## Notes on strain along [010] under uniaxial stress and the target density of TiGe2 (Fddd)

Question: at which strain along [010] under uniaxial stress does the density of TiGe2 (Fddd) reach 7.02 g/cm³, within 0.02 g/cm³? Calculations with PBEsol in GPAW are used to find out. Calculations are limited to -3, -1.5, 0, +1.5 and +3 %.

Run 1, at +1.5 %, yields 6.81 g/cm³. So far the value is too low. Known from physics: stretching a crystal usually lowers its density. Next run uses 0 % and gives 6.89 g/cm³.

Drawing a straight line through the two latest results points to roughly -2.4 %. At -3 %, the nearest setting, the value is 7.07 g/cm³. A straight line through the last two runs reaches the target at about -2.2 %. The nearest available setting is -1.5 %, which gives 6.98 g/cm³. No setting meets the tolerance. The target of 7.02 g/cm³ lies between the results of -3 % and -1.5 %, which are neighbours, but neither is close enough. Closest is -1.5 %, at 6.98 g/cm³. A straight line between the two results reaches the target at about -2.2 %.

All runs described above are listed below in the order they were made.

| strain (%) | density (g/cm³) |
|---|---|
| 1.5 | 6.81 |
| 0 | 6.89 |
| -3 | 7.07 |
| -1.5 | 6.98 |